Calculations with revTPSS, performed in VASP, are used to locate the biaxial strain in the (001) plane at which WSi2 (I4/mmm) has a density of 9.636 g/cm³, within 0.020 g/cm³. Calculations are available only at the following settings: 0, +1, +2 and +3 %.

The search begins at 0 %, where the result is 9.962 g/cm³.

It is well established that stretching a crystal usually lowers its density. As the current result was too high, the setting +1 % was the sensible next choice, and it returned 9.798 g/cm³.

On a linear estimate from the last two runs, the target lies near +2.0 %. The nearest setting on offer is +2 %, with a result of 9.636 g/cm³.

That is close enough to the target of 9.636 g/cm³, so the search stops after three runs.